## Selecting from crystals that contain phosphorus on the basis of density

The aim is to identify, from 10 crystals that contain phosphorus, a crystal whose density equals 4.33 g/cm³ with a tolerance of 0.06 g/cm³. Candidates are calculated one after another with GFN1-xTB in tblite 0.8.0.

For each candidate, the mean atomic mass is available in advance and is shown below.

| candidate | structure | mean atomic mass (u) |
|---|---|---|
| In3As2P | Cmc2_1 | 87.5 |
| AlGa2In3P6 | C2 | 58.1 |
| GaB4P2N3 | R3m | 21.7 |
| Al4GaAsP4 | R3m | 37.6 |
| Al2Ga2SbAs2P | P2 | 62.0 |
| Al5As4P | Imm2 | 46.6 |
| B4AsPN2 | Pm | 22.1 |
| Al3In3AsP5 | P3m1 | 54.6 |
| AlP | zinc blende | 29.0 |
| Al2Ga3As4P | R3m | 59.4 |

Previous results for crystals that contain phosphorus reveal a positive correlation: those with a higher mean atomic mass mostly exhibit a higher density. This informs the order of evaluation. The first candidate, AlP, gives a density of 2.24 g/cm³. The result is below the target, so Al2Ga2SbAs2P, with a higher mean atomic mass of 62.0 u, is calculated next and gives 4.37 g/cm³. This crystal therefore meets the criterion of 4.33 g/cm³, and the search concludes after two runs.